Our target is a density of states at the Fermi level of 0.206 states/eV per atom, with a tolerance of 0.020 states/eV per atom, somewhere among 11 crystals of four elements. We calculate the candidates one by one with r2SCAN+rVV10 in VASP. We did not relax the structures with the same method: that step was done with PBE+D3(BJ). The table below lists the mean atomic mass of each candidate, which is already known.

```json
[
  {"candidate": "MoSnSe2S2", "mean atomic mass (u)": 72.79},
  {"candidate": "NbWTe2S2", "mean atomic mass (u)": 99.34},
  {"candidate": "TiWTe2S2", "mean atomic mass (u)": 91.84},
  {"candidate": "VWTe2S2", "mean atomic mass (u)": 92.35},
  {"candidate": "TaWTe2S2", "mean atomic mass (u)": 114.02},
  {"candidate": "ReMoSe2S2", "mean atomic mass (u)": 84.04},
  {"candidate": "ReSnSe2S2", "mean atomic mass (u)": 87.83},
  {"candidate": "ReWSe2S2", "mean atomic mass (u)": 98.69},
  {"candidate": "TaMoSe2S2", "mean atomic mass (u)": 83.16},
  {"candidate": "VMoSe3S", "mean atomic mass (u)": 69.31},
  {"candidate": "HfReSe2S2", "mean atomic mass (u)": 97.79}
]
```

Among crystals of four elements, a higher mean atomic mass has mostly gone with a higher density of states at the Fermi level in earlier results, and the search uses this to choose the next candidate.

1. We start with ReMoSe2S2, which gives 0.506 states/eV per atom.
2. Since the value is too high, we pick MoSnSe2S2, whose mean atomic mass is lower at 72.79 u. The calculation gives 0.217 states/eV per atom.

Its result is within the tolerance, so the search stops here with this crystal as the answer.